We sought the pressure at which the volume per atom of ZrMoS5 (I4mm) reached 33.7 Å³ to within 0.3 Å³, using PBEsol calculations in GPAW. The search was limited to the settings for which runs were possible, namely 0, 2, 4 and 6 GPa.

The search began at 0 GPa, with a result of 34.5 Å³. The result so far was too high. It is known that pressure lowers the volume per atom, so 4 GPa was chosen next and gave 22.7 Å³. With the target between the values at 0 GPa and 4 GPa, the next choice was 2 GPa. This gave 33.2 Å³. Between the neighbouring settings 0 GPa and 2 GPa the result passed the target of 33.7 Å³, but both values were outside the tolerance. We therefore recorded 2 GPa, whose value of 33.2 Å³ was closest, and noted that a straight line between the two results reached the target at about 1.2 GPa.